Mean nearest-neighbour distance as the selection criterion among crystals of the NiAs type

The aim was to find which of 10 crystals of the NiAs type had a mean nearest-neighbour distance of 2.6769 Å, within 0.0200 Å. The mean nearest-neighbour distance was calculated for one candidate at a time with PET-OMat-S in UPET. For all candidates, the mean atomic mass was known beforehand:

```
candidate  mean atomic mass (u)
PbS                         120
CuRh                         83
CoIr                        126
NiAs                         67
NbN                          53
MnN                          34
NiSb                         90
NbP                          62
SiC                          20
CuSn                         91
```

The search drew on earlier results for crystals of the NiAs type, in which a higher mean atomic mass mostly coincided with a larger mean nearest-neighbour distance.

1. Candidate 1, NbN, gave a mean nearest-neighbour distance of 2.2294 Å.
2. Below target, so the search moved to a higher mean atomic mass: PbS (120 u) gave 3.0200 Å.
3. Linear estimate of the mean atomic mass at the target: about 91 u. Nearest remaining candidate: CuSn (91 u). Result: 2.6460 Å.

Across three runs, the closest result was 2.6460 Å, obtained for CuSn. The search rule and these results indicated that the wanted crystal should have a mean atomic mass between 91 u and 120 u. None of the untried candidates fell between these values, so the search ended without a match.